CuAu5Sn6 (R-3): share of Au replaced by Ag required for a given Debye temperature

The aim was to find the share of Au replaced by Ag at which the Debye temperature of CuAu5Sn6 (R-3) reached 177.12 K, within 0.10 K. This was determined by calculations with PET-OMAD-S in UPET 0.3.1. At no setting other than 0, 20, 60 and 80 % was a run possible.

The run at 60 % came first and gave 176.92 K.

Because the value was too low and the direction of change was not yet known, 20 % was tried next, with a result of 177.16 K.

With this value inside the tolerance, the search was complete after two runs.